Matching a wanted mean nearest-neighbour distance among crystals of two elements

We have 12 crystals of two elements and want one with a mean nearest-neighbour distance of 3.567 Å, give or take 0.040 Å. Each candidate gets its own PET-MAD-S 1.6+D3(BJ) calculation in UPET 0.3.1.

The following table gives the known mean atomic mass of each candidate.

```
candidate	mean atomic mass (u)
SnC (P6_3mc)	65.4
BaI2 (P-62m)	130.4
MoS2 (P6_3/mmc)	53.4
NaF (rock salt)	21.0
TaP (I4_1md)	106.0
GaSb (zinc blende)	95.7
InSe (Pnnm)	96.9
AgI (rock salt)	117.4
CuCl (I4_1/amd)	49.5
InSb (wurtzite)	118.3
MgC2 (C2/m)	16.1
HfS2 (P2_1/m)	80.9
```

For crystals of two elements, earlier results link the two properties: where the mean atomic mass is higher, the mean nearest-neighbour distance is mostly larger too. That pattern steers the search.

For MoS2, the first candidate, the calculation returns 2.404 Å. Since the value lies below the target, we choose BaI2 for its higher mean atomic mass, 130.4 u. Its result is 3.546 Å. This is the crystal the search is after, found after two runs.